The task is to pick out, from 13 crystals that contain zinc, a crystal whose minimum direct gap is 3.6 eV within 0.1 eV. Each candidate is calculated in turn with LAK, using VASP. The structures used here come from an earlier relaxation with PBEsol, not with the method used for these values.

For every candidate the mean atomic mass is already available, as shown in the following table.

| candidate | mean atomic mass (u) |
|---|---|
| Zn3Hg2SeS4 (R3m) | 80 |
| Zn3CdO4 (Cm) | 47 |
| Mg5ZnO6 (Cmmm) | 24 |
| MgZn2CdTe4 (Cm) | 97 |
| MgZnO2 (P-4m2) | 30 |
| Ba2ZnWO6 (Fm-3m) | 62 |
| TiZnO3 (R-3) | 32 |
| Zn5CdS6 (R3m) | 53 |
| MgZn2Se3 (Imm2) | 65 |
| NaVZnO4 (Cmcm) | 29 |
| Zn3Hg3Se5S (P3m1) | 102 |
| ZnGeN2 (Pna2_1) | 42 |
| MgZn5Te6 (R3) | 93 |

The choice was guided by earlier results for crystals that contain zinc, where those with a higher mean atomic mass mostly had a smaller minimum direct gap.

Starting with MgZn5Te6, the result was 2.2 eV.

That is too low, so the next candidate has a lower mean atomic mass: Ba2ZnWO6, with 62 u. It gave 3.6 eV.

That matches the target of 3.6 eV within the tolerance, so this is the crystal I was looking for. It took two runs to find it.